**Tuning the minimum direct gap of TaAg2SbO6 (R-3) through the shear strain between [1-100] and [0001]**

At which shear strain between [1-100] and [0001] does TaAg2SbO6 (R-3) reach a minimum direct gap of 1.50 eV, within 0.01 eV? This is answered with PBE calculations in VASP. Only the settings 0, +1.8, +3.6 and +5.4 % are available for calculation.

Run 1 is at 0 % and gives 1.70 eV. At the starting setting, which lies at one end of the range, the value came out too high. All remaining candidates lie on one side of this setting. Of these, +3.6 % was run next. Its result is 1.61 eV.

A larger step in the same direction is needed. The run at +5.4 % gives 1.50 eV. This is within the tolerance. The search is complete.